## Selecting from crystals of three elements by minimum direct gap

We searched 11 crystals of three elements for a minimum direct gap of 0.794 eV within 0.100 eV, calculating one candidate at a time with revPBE in FLEUR. Structures were relaxed beforehand with PBEsol.

Listed below is the mean atomic mass of each candidate, already known:

\begin{tabular}{lr}
\hline
candidate & mean atomic mass (u) \\
\hline
Ga3AlN4 (P3m1) & 36.5 \\
Ga3InN4 (P3m1) & 47.5 \\
Sc3InN4 (P-6m2) & 38.2 \\
Zn2SiO4 (spinel) & 31.8 \\
Lu2CdSe4 (spinel) & 111.2 \\
MgZnO2 (P3m1) & 30.4 \\
Pb8Se5S3 (P2/m) & 134.3 \\
RbNbO3 (Amm2) & 45.3 \\
SnPb3Te4 (P4/mmm) & 156.3 \\
ZnPbTe2 (P-4m2) & 131.9 \\
AlB2N3 (I-4m2) & 15.1 \\
\hline
\end{tabular}

For crystals of three elements, earlier results mostly pair a higher mean atomic mass with a smaller minimum direct gap, and this guides the search. We start with RbNbO3, which gives 3.027 eV. Since the value is too high, we pick SnPb3Te4 with its higher mean atomic mass (156.3 u) and obtain 0.324 eV. By a straight line through the last two results, the target lies at a mean atomic mass of about 137.0 u. The closest remaining crystal, Pb8Se5S3 (134.3 u), gives 0.238 eV. With Pb8Se5S3, the value went the wrong way, which shows that the mean atomic mass is not the only factor. We go on. Since the value is too low, we pick Lu2CdSe4 with its lower mean atomic mass (111.2 u) and obtain 0.663 eV. Since the value is too low, we pick Ga3InN4 with its lower mean atomic mass (47.5 u) and obtain 0.784 eV. That is within tolerance. This crystal is the one looked for, and the search ends.